Candidates among crystals that contain cobalt for a required shear modulus

A shear modulus of 106.95 GPa, within 3.00 GPa, was sought among 10 crystals that contain cobalt by calculating one candidate at a time with LDA in the unnamed code.

For each candidate, the formation energy is known from previous calculations and is shown in the table below.

| candidate | formation energy (eV/atom) |
|---|---|
| FeCo2Ni (P4/mmm) | -0.0108 |
| Al3Co (P4/mmm) | -0.3085 |
| LaCo2Ge (R-3m) | -0.4324 |
| TiCoNiSi6 (I4mm) | -0.4971 |
| CaCoNiSi2 (I-4m2) | -0.7172 |
| Al2CoCu (Cmmm) | -0.3081 |
| MnCoRhGe (F-43m) | -0.2296 |
| FeCo (CsCl type) | 0.0231 |
| Co3Ni2Si10 (C2/m) | -0.5980 |
| Mn2FeCo (Pmmm) | 0.1361 |

The selection was guided by earlier results for crystals that contain cobalt, in which a higher formation energy is mostly accompanied by a higher shear modulus. The search was begun with Al2CoCu, for which 77.74 GPa was obtained. This result is too low, so a candidate with a higher formation energy was taken next: FeCo2Ni, with a formation energy of -0.0108 eV/atom. It gave 116.65 GPa. As the value exceeded the target, MnCoRhGe, whose formation energy is lower at -0.2296 eV/atom, was calculated next and gave 78.97 GPa. A formation energy between -0.2296 eV/atom and -0.0108 eV/atom was indicated for the wanted crystal by the results obtained so far and by the rule that guided the search. No remaining candidate has a formation energy within that range, and the search was concluded with no crystal found after three runs. The closest value among the crystals examined was 116.65 GPa, for FeCo2Ni.